Calculations with PBEsol in VASP are used to find at which biaxial strain in the (0001) plane the volume per atom of TaNbCo6 (P-6m2) comes to 11.68 Å³, within 0.04 Å³. Runs could be performed at -2.4, -1.2, 0, +1.2 and +2.4 % and at no other settings.

To begin with, a run at -1.2 % gives 11.32 Å³. The value so far was too low. Since stretching a crystal usually gives it more volume, the next run moved to 0 %, which gave 11.52 Å³. On a straight line through the two latest results, the target falls at about +1.0 %, and the run at +1.2 %, the nearest available setting, gives 11.71 Å³. That result is within the tolerance, and no further runs were needed.